The mean nearest-neighbour distance of In3Te2S (I4/mmm) is to be brought to 2.83 Å, within 0.01 Å, by varying the pressure. Each run is a MACE-MPA-0 calculation in MACE. The accessible settings are limited to 0, 1.5, 3 and 6 GPa.

The search starts at 0 GPa, which gives 2.93 Å.

1.5 GPa is chosen next, because the value is too high and pressure usually brings the atoms closer together. It gives 2.91 Å.

A linear estimate from the last two runs gives about 7.5 GPa. The next run uses the nearest setting, 6 GPa, and gives 2.83 Å.

That is within the tolerance. The search stops here, after three runs.

Summary of all runs, in chronological order:

| pressure (GPa) | mean nearest-neighbour distance (Å) |
|---|---|
| 0 | 2.93 |
| 1.5 | 2.91 |
| 6 | 2.83 |